# Tuning the Fermi velocity of TiNb2Re (P2/m) through the biaxial strain in the (001) plane

This search targets a Fermi velocity of 4.096 ×10⁵ m/s (within 0.020 ×10⁵ m/s) for TiNb2Re (P2/m) by varying the biaxial strain in the (001) plane. All runs use PBEsol in the unnamed code. Only the settings -2.4, -1.2, 0, +1.2 and +2.4 % could be computed, so the answer has to be chosen from among them.

My first run, at 0 %, gives 4.008 ×10⁵ m/s. This is too low, and a single run does not show which direction to take, so I run a second calculation at +1.2 %. It gives 4.086 ×10⁵ m/s. This is close enough to 4.096 ×10⁵ m/s to meet the tolerance, and I stopped there.